The maximum zone-centre phonon frequency without LO shift of ScN (rock salt) as a function of the shear strain between [001] and [110]

To find out at which shear strain between [001] and [110] the maximum zone-centre phonon frequency without LO shift of ScN (rock salt) equals 348.4 cm⁻¹ to within 0.4 cm⁻¹, a series of PET-OMAD-S calculations was run in UPET 0.3.1. Only the settings 0, +0.75, +1.5 and +2.25 % were available for the runs.

Starting at +1.5 %, the calculation returns 345.5 cm⁻¹. This value is lower than the target, and to find out which way to go a second run was made at 0 %, which gives 340.2 cm⁻¹. The last two runs give a straight line that meets the target at roughly +2.32 %, and the run at the closest available setting, +2.25 %, gives 348.4 cm⁻¹. Since this result lies within the tolerance, the search was complete after three runs.

To give a complete picture, the runs are set out below in the same order in which they were made.

| strain (%) | max. phonon at Γ, no LO shift (cm⁻¹) |
|---|---|
| 1.5 | 345.5 |
| 0 | 340.2 |
| 2.25 | 348.4 |